Sought: the shear strain between [100] and [010] that brings the minimum optical phonon frequency of HfO2 (P2_1/c) to 108.8 cm⁻¹, within 0.5 cm⁻¹. Each run uses r2SCAN in the unnamed code. The available settings are 0, +1.5, +3 and +4.5 %. No other setting can be run.

A first run at 0 % yields 113.0 cm⁻¹.

The search began at the limit of the available settings, and the result there was too high. With only one direction left open, the next run took +1.5 % and returned 112.0 cm⁻¹.

The result moved the right way, though not far enough. At +3 %, the next run gives 109.0 cm⁻¹.

This is within the tolerance. The search is complete after three runs.

The following table gathers these runs in the order in which they were made.

| strain (%) | min. optical phonon at Γ (cm⁻¹) |
|---|---|
| 0 | 113.0 |
| 1.5 | 112.0 |
| 3 | 109.0 |